The question here is which of 11 crystals of space group P3m1 has a maximum zone-centre phonon frequency without LO shift of 353.25 cm⁻¹, within 10.00 cm⁻¹, where the maximum zone-centre phonon frequency without LO shift is calculated with PBE in VASP 6.6.1 one candidate at a time.

Below is the bulk modulus of every candidate as obtained in earlier calculations.

| candidate | bulk modulus (GPa) |
|---|---|
| AlInSbAs | 49 |
| Zn5HgTe4Se2 | 44 |
| Ga2InSb3 | 41 |
| AlGa2Sb2As | 50 |
| InBSbP | 70 |
| GaIn2SbP2 | 51 |
| Mg3HgSeS3 | 51 |
| Zn2BeSeS2 | 70 |
| ZnHg2Te2S | 39 |
| Mg2Zn3CdO6 | 153 |
| Mg2ZnS3 | 60 |

The choice is guided by a pattern seen in earlier results for crystals of space group P3m1: a higher bulk modulus mostly comes with a higher maximum zone-centre phonon frequency without LO shift. Starting with Zn5HgTe4Se2, the maximum zone-centre phonon frequency without LO shift is 216.97 cm⁻¹. Below target. The next choice is InBSbP, with a higher bulk modulus of 70 GPa. Its result is 641.49 cm⁻¹. The target lies below this value. The next crystal should have a lower bulk modulus, and AlInSbAs, at 49 GPa, is chosen. Its result is 289.70 cm⁻¹. Below target. A candidate with a higher bulk modulus is taken: Mg2ZnS3, bulk modulus = 60 GPa, giving 375.58 cm⁻¹. That is too high, so a crystal with a lower bulk modulus is next: Mg3HgSeS3, whose bulk modulus is 51 GPa. It gives 358.72 cm⁻¹. With this result the search is complete, as this crystal is the one we set out to find.